Which strain along [0001] under uniaxial stress gives Zn2TeS (R3m) a mean nearest-neighbour distance of 2.413 Å, within 0.001 Å? Runs with r2SCAN in GPAW settle this. The runs are restricted to 0, +0.75, +1.5 and +2.25 %, and no other settings are available.

Starting at +1.5 %, the calculation gives 2.417 Å. So far the result is too high, and stretching a crystal usually moves its atoms apart. This points to 0 %, where we obtain 2.408 Å. A straight line through the last two runs reaches the target at about +0.83 %. The nearest available setting is +0.75 %, which gives 2.413 Å. This is within the tolerance of the target, so the search ends here.

All the runs mentioned so far are given in the table below, in the order of calculation.

| strain (%) | mean nearest-neighbour distance (Å) |
|---|---|
| 1.5 | 2.417 |
| 0 | 2.408 |
| 0.75 | 2.413 |